This section determines, by calculation with PBEsol in GPAW 26.7.0, the biaxial strain in the (100) plane that gives PdPtSi2 (Pmn2_1) a mean nearest-neighbour distance of 2.428 Å to within 0.001 Å. At settings other than 0, +0.8, +1.6 and +2.4 %, no runs could be done.

The calculation at +2.4 % serves as a starting point and gives 2.449 Å. The current result is too high, and stretching a crystal usually moves its atoms apart. This fixes the side on which the next setting is chosen. At +0.8 % the calculation gives 2.435 Å. A straight line through the last two runs reaches the target at about 0.00 %. The nearest available setting is 0 %, which gives 2.428 Å. With this value the tolerance is met, and the search is complete.

The following table records each run in the sequence in which it was made.

| strain (%) | mean nearest-neighbour distance (Å) |
|---|---|
| 2.4 | 2.449 |
| 0.8 | 2.435 |
| 0 | 2.428 |